To find which of 13 point defects in crystals that contain arsenic reaches a change in volume per atom of -0.4 % within 0.1 %, candidates are calculated in turn with GFN1-xTB in tblite.

Previous calculations supply the distance to the site's neighbours of all candidates, as shown in the table below.

```
candidate      crystal structure                      defect  mean distance to neighbours (Å)
AlGaIn2As4                  P3m1  Zn-doped, cell of 32 atoms                            2.512
Al5GaAsP5                     Cm                       10% S                            2.433
Al4AsP3                       Pm                    6.25% Ge                            2.564
Al2Ga2SbAs3                   C2   P-doped, cell of 32 atoms                            2.398
Al3Ga4As7                    R3m  Sn-doped, cell of 42 atoms                            2.604
AlGa4As5                     I-4  Sn-doped, cell of 40 atoms                            2.695
Al2Ga2InAs5                  R3m                      25% Si                            2.371
Al2GaAs2P                     Cm                    16.7% Te                            2.647
Al5GaAs6                    Pmm2  Sn-doped, cell of 24 atoms                            2.586
Al3Ga2InAs3P3                 Cm   S-doped, cell of 36 atoms                            2.509
AlAs                    wurtzite                    5.56% Pb                            2.799
InAs                 zinc blende                    12.5% Re                            2.323
AlGa4As4P                    R3m   S-doped, cell of 30 atoms                            2.522
```

Earlier results for point defects in crystals that contain arsenic show that those with a larger distance to the site's neighbours mostly have a larger change in volume per atom. This trend guides the choice of the next candidate.

For Sn-doped AlGa4As5, the first candidate, the result is 2.2 %. Since the last result is too high, Al5GaAsP5 with 10% S is chosen next for its smaller distance to the site's neighbours of 2.433 Å. The calculation gives 2.0 %. The value is above the target. The next candidate therefore has a smaller distance to the site's neighbours: Al2Ga2InAs5 with 25% Si, at 2.371 Å, gives -0.8 %. Joining the last two results with a straight line points to a distance to the site's neighbours of about 2.380 Å. Among those still untried, P-doped Al2Ga2SbAs3 (2.398 Å) is nearest, and its result is -0.5 %. Its result matches the target of -0.4 % within the tolerance, so the search stops after four runs with this crystal.